Calculations with r2SCAN in the unnamed code are used to find out at which pressure the maximum zone-centre phonon frequency without LO shift of ThAu2 (P6/mmm) equals 153.79 cm⁻¹, within 0.60 cm⁻¹. Only the following settings are available for runs: 0, 1.5, 3, 4.5 and 6 GPa.

A first calculation at 0 GPa yields 142.86 cm⁻¹.

An initial calculation at the limit of the range gave a value below the target. Only settings in one direction are therefore left, and 1.5 GPa follows with 145.88 cm⁻¹.

A straight line through the last two runs reaches the target at about 5.4 GPa. The nearest available setting is 6 GPa, which gives 154.17 cm⁻¹.

Since this is within the tolerance, the search is finished after three runs.